We want to find the thickness of a film with (11-20) faces at which ZrMoN2 (P-6m2) has a density of states near the Fermi level of 0.50 states/eV per atom, give or take 0.01 states/eV per atom. To get there, we run PBEsol in VASP. The runs are limited to 4.4, 5.9, 7.3 and 8.8 Å, with nothing in between.

The first run, at 7.3 Å, gives 0.61 states/eV per atom. That's too high, and from one run we can't tell which way to go, so we try 5.9 Å. It gives 0.70 states/eV per atom. Wrong direction, so we go the other way, to 8.8 Å, and get 0.50 states/eV per atom. So we're within the tolerance, and that ends the search.